# The work function of films that contain niobium and the search for a given value

The question was which of 11 films that contain niobium has a work function of 4.65 eV, within 0.06 eV. The work function had to be calculated with r2SCAN in VASP 6.6.1 for one candidate at a time. As a starting point, here are the mean nearest-neighbour distances of the candidates from earlier calculations.

| candidate | crystal structure | film | mean nearest-neighbour distance (Å) |
|---|---|---|---|
| TaNbC2(010) | C2/m | 4.7 Å | 2.1680 |
| Ta5NbC3N3(010) | Amm2 | 4.5 Å | 2.0056 |
| TaNbP2(010) | Imm2 | 8.4 Å | 2.4605 |
| NbO(110) | Pm-3m | 6.9 Å | 1.9915 |
| NbW(010) | Cmmm | 11.3 Å | 2.7511 |
| NbWGe4(100) | C2/m | 12.5 Å | 2.6779 |
| NbAlRu2(110) | P4/mmm | 4.4 Å | 2.5655 |
| Ta3NbC4(010) | C2/m | 4.7 Å | 2.1705 |
| TaNbN2(11-20) | P-6m2 | 8.8 Å | 2.1495 |
| TaNb2CN2(110) | I4mm | 6.6 Å | 2.1333 |
| NbW3(010) | Cmmm | 4.5 Å | 2.5949 |

In earlier results for films that contain niobium, the mean nearest-neighbour distances and work functions mostly rise together, a larger mean nearest-neighbour distance going with a larger work function. I used this when choosing among the candidates.

The search began with Ta3NbC4(010), which gave 4.10 eV.

As the value was too low, I moved to NbAlRu2(110), whose mean nearest-neighbour distance of 2.5655 Å is larger. It gave 4.62 eV.

The search can stop here, as this crystal matches the target value, 4.65 eV.